At which share of N replaced by P does the lattice parameter a of BN (zinc blende) come to 4.51 Å, within 0.05 Å? Calculations with PET-OMAD-S in UPET are used to answer this. Runs can be performed at 0, 25, 50, 75 and 100 %, and at no other setting.

Run 1 is made at 25 % and gives 3.88 Å. Being too low, and with the direction not yet known from one run, the result calls for a second run at 0 %. This gives 3.60 Å. From a straight line through the two latest runs, the target lies at about 81 %. The nearest setting available is 75 %. It gives 4.32 Å. A straight line through the last two runs reaches the target at about 95 %. The nearest available setting is 100 %, which gives 4.52 Å. This lies within the tolerance of the target value, and the search ends here.